Question: at which biaxial strain in the (001) plane does the minimum direct gap of MgS (rock salt) reach 3.57 eV, within 0.02 eV? Answered by calculations with PBEsol in VASP. Available settings for the runs: -1, 0, +1 and +2 %. No other values can be run.

First run at 0 %: 3.71 eV. Too high. One run does not show which way to go, so a second run at +2 %: 3.43 eV. The last two runs, joined by a straight line, put the target near +1.0 %. At +1 %, the nearest setting, the result is 3.57 eV. That meets the target 3.57 eV within tolerance. Search stopped after three runs.